The lattice parameter a of MgS (rock salt) depends on the share of S replaced by Se. Target: 5.43 Å, tolerance 0.01 Å. Each run is a CHGNet 0.3.0 calculation in the chgnet package. The run grid is fixed at 0, 50, 75 and 100 %. Points between these settings cannot be run.

The first run is at 50 %. It gives 5.36 Å. Too low, and one point cannot show the trend. Second run at 100 %: 5.50 Å. The last two points, joined by a straight line, hit the target near 75 %. Next run: 75 %. Result: 5.43 Å. The target was 5.43 Å. This result is within the tolerance, so the search stops.